At which biaxial strain in the (001) plane does the volume per atom of Ba3HfTi2O9 (Cm) come to 13.68 Å³, within 0.03 Å³? We answer this with calculations using MACE-MPA-0 in MACE. The setup permits runs at -2.25, -1.5, -0.75 and 0 %. No intermediate or further settings enter the calculation.

The first run, at 0 %, gives 13.85 Å³.

So far the value is too high. We know that stretching a crystal usually gives it more volume. The next run therefore uses -0.75 % and returns 13.68 Å³. That meets the tolerance, so no further run is needed.